The band gap across crystals of three elements: finding a match to a target

Using HSE06 in VASP, we calculate the band gap of 13 crystals of three elements one at a time until one comes to 2.160 eV, within 0.200 eV. The geometries used here come from an earlier relaxation with PBEsol.

The candidates and their known mean atomic masses are as follows.

```
candidate,mean atomic mass (u)
LiInTe2 (P3m1),94
Ga5InAs6 (P3m1),76
Zn2CdP2 (P-42m),61
NaTaO3 (P4/mbm),50
KYTe2 (R-3m),96
LiNbO3 (R3c),30
Al2GaP3 (Imm2),36
Al6AsP5 (Pm),33
TiCdBi2 (R3m),145
TiSiSe (P4/nmm),52
CaTiO3 (Amm2),27
BiSbS3 (C2/m),85
K2Cd2O3 (P2_1/c),50
```

The choice is guided by what earlier results show for crystals of three elements, namely that a higher mean atomic mass mostly comes with a smaller band gap.

1. The first candidate is TiCdBi2, with a band gap of 0.332 eV.
2. Too low. The next candidate, KYTe2, has a lower mean atomic mass (96 u) and gives 1.946 eV.
3. From a straight line through the last two results, the target should lie at a mean atomic mass of about 90 u. Among the remaining crystals, LiInTe2 is closest with 94 u. Its result is 0.696 eV.
4. The result for LiInTe2 runs against the guide and away from the target, which shows that the mean atomic mass alone does not settle the matter. The search continues. To bring the value up, we pick Zn2CdP2, whose mean atomic mass of 61 u is lower. This yields 0.000 eV.
5. Here the rule of thumb fails, since Zn2CdP2 moves the result away from the target. We bear in mind that the mean atomic mass is not all that counts and continue. To bring the value up, we pick CaTiO3, whose mean atomic mass of 27 u is lower. This yields 3.834 eV.
6. The linear estimate from the last two results places the target near a mean atomic mass of 42 u. The closest remaining candidate is Al2GaP3, at 36 u, which yields 2.303 eV.

This result is within the tolerance of the target value, so the search stops, having needed six runs.